**The strain normal to the plane of AlAgSe2 (I-42d) as a function of the biaxial strain in the (001) plane**

We determine, through calculations with PBEsol in VASP 6.6.1, the biaxial strain in the (001) plane at which the strain normal to the plane of AlAgSe2 (I-42d) equals -1.49 % within 0.10 %. Runs were possible at -1, -0.5, +0.5 and +1 % and at no other settings, which limits the question to these points.

A first calculation at -1 % gives 1.47 %.

The value so far was too high. Because a crystal that is stretched in a plane usually gets thinner across it, the next run used +0.5 %, which gave -0.75 %.

From the last two runs, a linear estimate puts the target at roughly +1.00 %. At +1 %, the closest setting available, the result is -1.50 %.

This lies within the tolerance, so the search ends here.